Adjusting strain along [1-100] under uniaxial stress to reach a set mean nearest-neighbour distance for AlGaIn4Sb2As4 (P3m1)

Task: find the strain along [1-100] under uniaxial stress at which the mean nearest-neighbour distance of AlGaIn4Sb2As4 (P3m1) reaches 2.5735 Å, within 0.0005 Å. Calculations use PBEsol in VASP. Calculations are restricted to the settings -2.4, -1.6, -0.8 and 0 %.

A first run at 0 % gives a value of 2.5786 Å.

The result so far is too high, and stretching a crystal usually moves its atoms apart. On that basis the search continues with -1.6 %, which returns 2.5732 Å. The search ends here, since the result is close enough to the target. Total: two runs.